Which of 10 crystals that contain aluminium has a band gap of 2.0 eV, to within 0.1 eV? We calculate the band gap for one candidate at a time, using RPBE in VASP. We start from structures that had already been relaxed with PBE.

The table below gives the mean atomic mass of each candidate, which is known in advance.

| candidate | structure | mean atomic mass (u) |
|---|---|---|
| ScAlIn2N4 | Cm | 45 |
| Al2InN3 | I4/mmm | 35 |
| AlIn2AsP2 | Imm2 | 66 |
| AlCo6Mo | P4/mmm | 60 |
| Sc2Al4GaInO12 | P-1 | 29 |
| AlGa2N3 | P3m1 | 35 |
| AlGaIn2Se6 | R3 | 80 |
| Al2In6AsN7 | Cm | 57 |
| AlGaS3 | R3c | 39 |
| Al2CoCu | Cmme | 44 |

Earlier results for crystals that contain aluminium show that mean atomic mass and band gap mostly move in opposite directions, so that a higher mean atomic mass tends to go with a smaller value of band gap. We use this to guide the choice among the candidates.

We start with AlIn2AsP2, for which the calculation gives 1.0 eV. Since the result is too low, we choose ScAlIn2N4, whose mean atomic mass of 45 u is lower. The calculation gives 1.2 eV. That falls short, so we pick a candidate with a lower mean atomic mass, namely Sc2Al4GaInO12 (29 u), which yields 2.2 eV. The value lies above the target, so the next candidate should have a higher mean atomic mass. We take Al2InN3, with 35 u, and obtain 2.1 eV. This is the crystal we were looking for, and it took four runs to find it.